Searching sheets that contain oxygen for a wanted ionisation energy

We have 11 sheets that contain oxygen to choose from. We want one with an ionisation energy of 4.88 eV, give or take 0.10 eV. Each candidate is calculated in turn with r2SCAN+rVV10 in VASP 6.6.1. Earlier calculations give the mean nearest-neighbour distance of each candidate. Here they are.

```
candidate          form  mean nearest-neighbour distance (Å)
K2O        single layer                                2.621
B2O3           4 layers                                1.367
PdN2O6     single layer                                1.336
CrClO      single layer                                2.092
HfSnO3     single layer                                2.088
SnPbO2     single layer                                2.230
Tl2O           4 layers                                2.529
CdMoTeO6   single layer                                1.861
MoO3           2 layers                                1.759
GeO            5 layers                                2.055
PbO            2 layers                                2.227
```

Earlier results for sheets that contain oxygen link the two properties the opposite way: a larger mean nearest-neighbour distance mostly comes with a lower ionisation energy. This holds for sheets that contain oxygen, and we use it to guide the choice. Our first calculation is for K2O. It gives 1.70 eV. Too low. The next candidate should have a smaller mean nearest-neighbour distance. We choose GeO, whose mean nearest-neighbour distance is 2.055 Å, and get 5.04 eV. Draw a straight line through the last two results. It reaches the target near a mean nearest-neighbour distance of 2.082 Å. The closest remaining candidate is HfSnO3 (2.088 Å), and it gives 5.86 eV. This is further from the target than before, even though HfSnO3 was chosen by the rule of thumb. Clearly the mean nearest-neighbour distance is not the only thing that matters. We keep going. We are above the target. So we look for a larger mean nearest-neighbour distance. SnPbO2, at 2.230 Å, gives 4.92 eV. This is the crystal we were looking for.